The aim is to find the share of Ca replaced by Zn that gives CaF2 (fluorite) a lattice parameter a of 5.53 Å, to within 0.02 Å. We run calculations with SevenNet-0 in SevenNet to find it. The runs are limited to 0, 25, 50, 75 and 100 %.

We begin with a run at 25 %. It gives 5.41 Å.

The value is too low. With only one run, we do not know which direction helps. We try 50 % next and get 5.30 Å.

That step was in the wrong direction. The next run is at 0 %, on the opposite side. The result is 5.52 Å.

The target of 5.53 Å is met at 0 %, with 5.52 Å. In total we made three runs.